Finding the right pressure for a chosen density of states near the Fermi level in Cu2Ag2PF (P4mm)

The question here is which pressure brings the density of states near the Fermi level of Cu2Ag2PF (P4mm) to 0.234 states/eV per atom, within 0.005 states/eV per atom. We answer it with PBE+rVV10L calculations in VASP. The structures themselves were not relaxed in these calculations. That step had been done earlier with LDA. The choice is limited to the settings that can actually be calculated, namely 0, 5, 10, 15 and 20 GPa.

A first calculation at 20 GPa yields 0.249 states/eV per atom. The opening run sat at one end of the range of settings, and its value was too high. With only one direction left to explore, we move to 15 GPa, which produces 0.244 states/eV per atom. Drawing a straight line through the last two results puts the target near 5.0 GPa. We take 5 GPa, the closest setting on offer, and get 0.214 states/eV per atom. On a straight line through the last two points, the target sits at about 11.7 GPa. The closest setting available is 10 GPa, with a result of 0.231 states/eV per atom. That is within the tolerance, so the search ends here after four runs.